Search for the biaxial strain in the (0001) plane that gives Cd2PI (R3m) a target density

At which biaxial strain in the (0001) plane does Cd2PI (R3m) have a density of 5.163 g/cm³? A deviation of up to 0.006 g/cm³ is accepted. The search uses PBE+D3(BJ) calculations run in GPAW. Runs are possible only at the following settings: -1.5, -1, -0.5 and 0 %.

At -1 %, the first run gives 5.201 g/cm³.

The last result was too high. It follows from physics that stretching a crystal usually lowers its density. The search accordingly proceeds to -0.5 %. The run gives 5.164 g/cm³. This matches the target of 5.163 g/cm³ closely enough. The search ends.